### Locating the biaxial strain in the (010) plane that yields a desired volume per atom for In5As3P2 (Imm2)

Using GPAW with PBEsol, we search for the biaxial strain in the (010) plane that brings the volume per atom of In5As3P2 (Imm2) to 27.440 Å³ within 0.040 Å³. No setting other than -0.75, 0, +0.75 and +1.5 % can be sampled.

Starting from 0 %, the calculation gives 26.910 Å³. The value obtained so far is too low. It is known that stretching a crystal usually gives it more volume, so the search moves to +1.5 % and obtains 27.431 Å³. The search is complete after two runs, since this value matches the target within the tolerance.